**Screening of crystals of four elements for a target volume per atom**

Which of 12 crystals of four elements has a volume per atom of 18.924 Å³, within 0.900 Å³, is determined by calculating the volume per atom for one candidate at a time with PBE+D3(BJ) in VASP.

Values of mean atomic mass, already known, are tabulated for the candidates below.

\begin{tabular}{lr}
\hline
candidate & mean atomic mass (u) \\
\hline
Re4Te3Se2S3 (P3m1) & 115 \\
AlB5P2N4 (Cm) & 17 \\
NbMo2Se3S3 (P3m1) & 69 \\
CuAuIBr (P3m1) & 117 \\
NbMoSe2S2 (P3m1) & 68 \\
Ca6Sb3Br2Cl (P31m) & 67 \\
ZrNbGe2O8 (Pmm2) & 38 \\
CsPbBr2Cl (P4/mmm) & 107 \\
InB3P2N2 (P2\_1/m) & 30 \\
Sb2As2Te3Se3 (Pm) & 101 \\
NbReTe2Se2 (P3m1) & 115 \\
V2W2Se3S5 (P3m1) & 72 \\
\hline
\end{tabular}

A trend is known from earlier results for crystals of four elements: a higher mean atomic mass mostly goes with a larger volume per atom. It is applied here to guide the choice. The search starts with CsPbBr2Cl, which gives 39.815 Å³. With the result too high, AlB5P2N4 is calculated next, as its mean atomic mass of 17 u is lower. The value obtained is 12.226 Å³. A linear estimate from the last two results places the target at a mean atomic mass near 39 u. The closest remaining candidate is ZrNbGe2O8, at 38 u, which yields 10.717 Å³. A step away from the target is seen for ZrNbGe2O8, against the rule of thumb. The mean atomic mass is thus not all that matters. The search is resumed. A higher mean atomic mass is sought because the last value is too low. The candidate NbMo2Se3S3 (69 u) is taken and gives 18.693 Å³. The target of 18.924 Å³ is met, so this is the crystal that was looked for.